Calculations with r2SCAN in VASP 6.6.1 were used to find the biaxial strain in the (0001) plane at which In4Sb2AsP (P3m1) has a volume per atom of 30.4 Å³, within 0.1 Å³. The settings at which runs are possible are limited to -2.25, -1.5, -0.75 and 0 %.

The first run, at 0 %, gave 31.1 Å³. The run so far gave a value that is too high, and stretching a crystal usually gives it more volume. This points towards -1.5 %, which was run next and gave 30.4 Å³. The target of 30.4 Å³ is met within the tolerance, so no further runs were needed.